**Finding the pressure that gives B5As3N2 (Imm2) a target lattice parameter a**

For B5As3N2 (Imm2) we ask which pressure gives a lattice parameter a of 3.0022 Å within 0.0050 Å. The answer comes from a series of PBE calculations carried out in GPAW 26.7.0. The available settings are 0, 4, 8, 12 and 16 GPa, and no others can be used for a run.

Our first calculation is at 0 GPa. It gives 3.0938 Å. The current value is too high, and since pressure usually shortens the lattice parameters, we choose 8 GPa for the next run. It yields 3.0436 Å. The linear estimate from the two latest results is about 14.6 GPa. The closest setting to that is 16 GPa, which gives 3.0017 Å. That is within the tolerance, and the search ends here.

The following table summarises the runs discussed so far, from first to last.

| pressure (GPa) | a (Å) |
|---|---|
| 0 | 3.0938 |
| 8 | 3.0436 |
| 16 | 3.0017 |